# Selecting a candidate by defect formation energy from point defects in crystals that contain gallium

Target: a defect formation energy of 1.925 eV, within 0.050 eV, among 10 point defects in crystals that contain gallium. Each candidate is calculated in turn with PBE+D3(BJ) in Quantum ESPRESSO. The table below lists the outward shift of the neighbours of each candidate, taken from earlier calculations.

\begin{tabular}{lrrr}
\hline
candidate & crystal structure & defect & mean outward shift of neighbours (Å) \\
\hline
Ga3InTeSe3 & P3m1 & Se vacancy (site 2 of 3), −2.4\% biaxial strain in the (0001) plane, cell of 31 atoms & -0.28 \\
GaIn2S4 & P3m1 & In vacancy (4-fold site), cell of 27 atoms & -0.30 \\
GaIn3Te2Se2 & P3m1 & In-on-Te antisite (next to 3 Ga), cell of 32 atoms & -0.11 \\
Ga3InSe3S & P3m1 & Ga vacancy (site 3 of 3), cell of 31 atoms & -0.45 \\
Ga4Se3S & P3m1 & Ga-on-Se antisite (site 1 of 3), cell of 32 atoms & 0.03 \\
GaIn3Se4 & P3m1 & Se vacancy (site 3 of 4), cell of 31 atoms & -0.28 \\
Ga2In2TeSe3 & P3m1 & Ga vacancy (site 2 of 2), −3\% biaxial strain in the (0001) plane, cell of 31 atoms & -0.55 \\
GaIn3Se3S & P3m1 & Se vacancy (site 1 of 3), cell of 31 atoms & -0.28 \\
GaBPN & P-6m2 & Ga vacancy, cell of 35 atoms & 0.08 \\
GaInS2 & R3m & S vacancy (next to 3 In), cell of 27 atoms & -0.27 \\
\hline
\end{tabular}

Among point defects in crystals that contain gallium, a larger outward shift of the neighbours has mostly gone with a higher defect formation energy in earlier results, and the search uses this as a guide.

The In vacancy in GaIn2S4 was calculated first and gives -0.820 eV.

Too low. Moving to a larger outward shift of the neighbours, the next candidate is the In-on-Te antisite in GaIn3Te2Se2 (-0.11 Å), which gives 1.908 eV.

That matches the target of 1.925 eV, and the search ends after two runs.